Adjusting the biaxial strain in the (100) plane to set the density of ZrPtS4 (P2/m)

The question was at which biaxial strain in the (100) plane the density of ZrPtS4 (P2/m) would reach 5.976 g/cm³, within 0.010 g/cm³. Calculations with PBE+D3(BJ) in VASP 6.6.1 were used to answer it. No settings other than -3, -2, -1 and 0 % could be used for the runs.

The value obtained in the first run, at -1 %, was 5.899 g/cm³.

The value obtained so far was too low. Since stretching a crystal usually lowers its density, the next run used -3 %, which gave 6.050 g/cm³.

A linear estimate from the last two runs placed the target near -2.0 %. The run was made at the nearest available setting, -2 %, and gave 5.973 g/cm³.

This result met the target of 5.976 g/cm³ within the tolerance, which ended the search after three runs.